Which of 13 bismuth-doped crystals has a change in volume per atom of −0.5 %, within 0.1 %, is determined by calculating the change in volume per atom for one candidate at a time with HISS in the unnamed code. The table below lists the distance to the site's neighbours of each candidate, taken from earlier calculations.

```json
[
  {"candidate": "Ag3AsS4", "crystal structure": "Pmn2_1", "defect": "Bi-doped, cell of 32 atoms", "mean distance to neighbours (Å)": 2.434},
  {"candidate": "CaSiO3", "crystal structure": "cubic perovskite", "defect": "Bi-doped, cell of 40 atoms", "mean distance to neighbours (Å)": 2.028},
  {"candidate": "Y2Si2O7", "crystal structure": "P2_1/m", "defect": "Bi-doped, cell of 44 atoms", "mean distance to neighbours (Å)": 2.050},
  {"candidate": "Al", "crystal structure": "fcc", "defect": "Bi-doped, cell of 36 atoms", "mean distance to neighbours (Å)": 2.992},
  {"candidate": "La2MgGeO6", "crystal structure": "R-3", "defect": "Bi-doped, cell of 70 atoms", "mean distance to neighbours (Å)": 2.125},
  {"candidate": "Mo3Sn", "crystal structure": "Pm-3n", "defect": "Bi-doped, cell of 32 atoms", "mean distance to neighbours (Å)": 2.854},
  {"candidate": "BaZnPdSb2", "crystal structure": "P4/nmm", "defect": "Bi-doped, cell of 30 atoms", "mean distance to neighbours (Å)": 2.839},
  {"candidate": "Mg2SiO4", "crystal structure": "P-3m1", "defect": "Bi-doped, cell of 42 atoms", "mean distance to neighbours (Å)": 2.065},
  {"candidate": "ScInTe2", "crystal structure": "R3m", "defect": "Bi-doped, cell of 28 atoms", "mean distance to neighbours (Å)": 3.030},
  {"candidate": "MoP", "crystal structure": "WC type", "defect": "Bi-doped, cell of 36 atoms", "mean distance to neighbours (Å)": 2.645},
  {"candidate": "CuAgHgSiSe4", "crystal structure": "I-4", "defect": "Bi-doped, cell of 32 atoms", "mean distance to neighbours (Å)": 2.832},
  {"candidate": "Cu3AsSe4", "crystal structure": "I-42m", "defect": "Bi-doped, cell of 32 atoms", "mean distance to neighbours (Å)": 2.594},
  {"candidate": "HfC", "crystal structure": "rock salt", "defect": "Bi-doped, cell of 32 atoms", "mean distance to neighbours (Å)": 2.375}
]
```

The choice is guided by earlier results for bismuth-doped crystals, in which a larger distance to the site's neighbours mostly came with a smaller change in volume per atom.

The first candidate is Bi-doped BaZnPdSb2, with a calculated change in volume per atom of 0.7 %.

As the last value lies above the target, Bi-doped ScInTe2, with a larger distance to the site's neighbours of 3.030 Å, follows. It yields −0.5 %.

The target of −0.5 % is met, so this is the crystal that was looked for.